Runs with PBE in the unnamed code are used to pin down the share of Al replaced by In at which the lattice parameter c of Al2PN (P3m1) equals 6.4124 Å, to within 0.0090 Å. Only 0, 16.7, 66.7, 83.3 and 100 % are on offer as run settings.

First run at 83.3 %: 6.3965 Å. The result falls short of the target, but one run alone says nothing about the direction, so 66.7 % is tried next and gives 6.2143 Å. The last step went the wrong way, so the next run is at 100 %, on the other side. It gives 6.4415 Å. No setting hits the target. 83.3 % and 100 % are neighbours and 6.4124 Å lies between their results, but neither is within the tolerance. Closest is 83.3 % at 6.3965 Å. A straight line between the two reaches 6.4124 Å at about 89 %.

The runs above are tabulated here in the sequence they were done.

| share replaced (%) | c (Å) |
|---|---|
| 83.3 | 6.3965 |
| 66.7 | 6.2143 |
| 100 | 6.4415 |